The task is to locate the shear strain between [100] and [010] at which MnFe2Co7Pt2 (Pmm2) reaches a mean nearest-neighbour distance of 2.5109 Å, with a tolerance of 0.0005 Å. Calculations were done with MACE-MPA-0 in MACE. Only the following settings can be checked: 0, +1.5, +3 and +4.5 %.

At 0 %, the starting point, the result is 2.5127 Å. The first run used the setting at one end of the range, and its value came out too high. Only settings on one side remain, so +1.5 % is next. It gives 2.5111 Å. That is within tolerance of the target, so the search stops here.